## Picking a crystal from crystals of space group P-3m1 to match a set basal-plane Drude plasma energy

Problem: which of 8 crystals of space group P-3m1 has a basal-plane Drude plasma energy of 2.980 eV, within 0.200 eV? I calculate the basal-plane Drude plasma energy with r2SCAN in the unnamed plane-wave code, one candidate at a time. Here is the volume per atom of each candidate as known from earlier calculations.

| candidate | volume per atom (Å³) |
|---|---|
| Sc2HfN3 | 11.43 |
| Sc2TiN3 | 10.63 |
| Hf3CN2 | 11.91 |
| Sc2ZrN3 | 11.59 |
| Ti3CN2 | 9.69 |
| Zr3CN2 | 12.41 |
| Ti3Cu2Mo | 14.70 |
| Ti3Al2Mo | 15.94 |

Among crystals of space group P-3m1, a larger volume per atom has mostly gone with a lower basal-plane Drude plasma energy in earlier results, and this guides my choice. For Hf3CN2, my first candidate, I obtain 7.633 eV. Too high. I move to a larger volume per atom and choose Ti3Al2Mo (15.94 Å³), which gives 1.592 eV. Linear estimate: a volume per atom of about 15.01 Å³. Among the remaining crystals Ti3Cu2Mo is closest, with 14.70 Å³, and I find 3.725 eV. Answer: no match found. Going by the results so far and the rule I followed, the volume per atom of the wanted crystal should lie between 14.70 Å³ and 15.94 Å³. No untried candidate falls in this interval. The nearest value came from Ti3Cu2Mo, with 3.725 eV.